We want the biaxial strain in its plane at which BiSbTe3 (single layer) has an electron affinity of 4.20 eV, within 0.02 eV. To find it, runs are made with HSE06@PBE in GPAW. Before these calculations, the structures were relaxed with PBEsol. Runs are possible at 0, +0.75, +1.5 and +3 % and at no other settings.

A first calculation at 0 % yields 4.08 eV. With the first run already at an end of the range and its value too low, there was just one direction left to go. Moving that way to +0.75 % gave 4.21 eV. That is close enough to the target to count, and the search ends here.